This memo reports a search for the isotropic strain at which HgS (zinc blende) has a volume per atom of 24.2 Å³, to within 0.1 Å³. All runs use LDA in the unnamed code. Only the following settings can be checked: -2, -1, -0.5, 0, +2 and +3 %.

Run 1 was made at +3 % and gave 26.8 Å³. Current result: too high. It is known that a stretched lattice has more volume per atom. That points to 0 %, which gives 24.5 Å³. The next setting comes from a straight line through the last two runs, which hits the target at roughly -0.39 %. Nearest available is -0.5 %, with 24.2 Å³. This lies within tolerance of the target of 24.2 Å³, and the search ends after three runs.